Share of S replaced by Te and the lattice parameter c of HfSiS (P4/nmm)

At which share of S replaced by Te does the lattice parameter c of HfSiS (P4/nmm) reach 9.4954 Å, within 0.0700 Å? Calculations with PBEsol in GPAW answer this. The available settings are 0, 25, 50, 75 and 100 %. No others can be used.

The search begins at 0 %, with a result of 7.9384 Å.

The search started from an extreme setting. That run gave a value that was too low. All remaining settings therefore lie on one side. The next choice was 25 %, which gave 8.7697 Å.

Drawing a straight line through the last two results gives about 47 %. The run at 50 %, the nearest setting, yields 8.9002 Å.

The step helped but was too small. Going on to 100 % gives 9.4621 Å.

This meets the target of 9.4954 Å within the tolerance. The search ends after four runs.